Of 11 crystals that contain aluminium, one is sought whose effective hole mass is 0.192 mₑ, within 0.040 mₑ. Runs use PBE in CP2K, one candidate after another. Geometries come from an earlier relaxation with PBEsol. From earlier calculations, the candidates have the following values of minimum direct gap.

```json
[
  {"candidate": "AlGaBN3", "structure": "P3m1", "minimum direct gap (eV)": 3.310},
  {"candidate": "AlGaInP3", "structure": "Imm2", "minimum direct gap (eV)": 1.494},
  {"candidate": "SrAlInO4", "structure": "R3m", "minimum direct gap (eV)": 2.211},
  {"candidate": "ScAlO3", "structure": "R3c", "minimum direct gap (eV)": 4.865},
  {"candidate": "AlGa7As5P3", "structure": "Cm", "minimum direct gap (eV)": 0.942},
  {"candidate": "Sc3AlInN5", "structure": "I4mm", "minimum direct gap (eV)": 0.354},
  {"candidate": "Y6AlGaN8", "structure": "P3m1", "minimum direct gap (eV)": 1.163},
  {"candidate": "Al2Ga3InAs4P2", "structure": "P1", "minimum direct gap (eV)": 1.031},
  {"candidate": "AlGa4As5", "structure": "R3m", "minimum direct gap (eV)": 0.634},
  {"candidate": "Al3GaB2N6", "structure": "P3m1", "minimum direct gap (eV)": 3.589},
  {"candidate": "Al4AsP3", "structure": "Cm", "minimum direct gap (eV)": 1.743}
]
```

For crystals that contain aluminium, earlier results link a larger minimum direct gap with a larger effective hole mass in most cases. That trend steers the choice of candidate.

AlGa4As5 is calculated first and gives 0.099 mₑ.

Since the value is too low, AlGa7As5P3 is chosen for its larger minimum direct gap of 0.942 eV. Its result is 0.150 mₑ.

A straight line through the last two results puts the target at a minimum direct gap of about 1.196 eV. Of those left, Y6AlGaN8 comes nearest (1.163 eV) and gives 0.491 mₑ.

That is too high, so next comes a crystal with a smaller minimum direct gap: Al2Ga3InAs4P2, at 1.031 eV. It gives 0.171 mₑ.

This is the crystal that was looked for, so the search ends here.